Selecting a crystal from crystals that contain strontium by its elastic constant C13

In this section I try to find which of 10 crystals that contain strontium has an elastic constant C13 of 24.46 GPa to within 1.00 GPa, calculating the elastic constant C13 of one candidate after another with HSE06 in the unnamed code.

The following table summarises the volume per atom of each candidate as known from earlier calculations.

| candidate | structure | volume per atom (Å³) |
|---|---|---|
| Sr2NiCuAs2 | P-6m2 | 22.046 |
| SrZnCuGe2 | I-4m2 | 19.506 |
| SrNiF6 | R-3m | 12.390 |
| Sr2NiCuP2 | P-6m2 | 20.334 |
| SrMnSO6 | P312 | 11.590 |
| SrTiNiAs2 | I-4m2 | 20.238 |
| Sr2NiCuSb2 | P-6m2 | 25.852 |
| SrMnTeO6 | P312 | 13.400 |
| SrIrAs | P6_3/mmc | 23.214 |
| Sr4CaO5 | I4/m | 16.460 |

The choice of candidates was guided by earlier results for crystals that contain strontium, which show that those with a larger volume per atom mostly have a lower elastic constant C13. The search begins with Sr4CaO5, for which the calculation gives 52.66 GPa. Because the last result is too high, Sr2NiCuSb2 was taken next, as its volume per atom of 25.852 Å³ is larger, and the calculation gives 24.84 GPa. This meets the target of 24.46 GPa within the tolerance, so the search ends with this crystal after two runs.